# Finding the pressure at which Zr2HfPb3Se9 (P3m1) reaches a wanted volume per atom

For Zr2HfPb3Se9 (P3m1), we ask which pressure gives a volume per atom of 29.166 Å³, with a tolerance of 0.100 Å³, and answer it with PET-OMat-S runs in UPET. Runs can be performed at 0, 1, 2 and 4 GPa, but not at any intermediate setting.

A first run at 0 GPa gives 30.458 Å³. The result so far is too high. Since pressure lowers the volume per atom, we move to 1 GPa, which gives 29.808 Å³. A straight line through the last two runs reaches the target at about 2.0 GPa. The nearest available setting, 2 GPa, gives 29.225 Å³. This lies within the tolerance, which completes the search.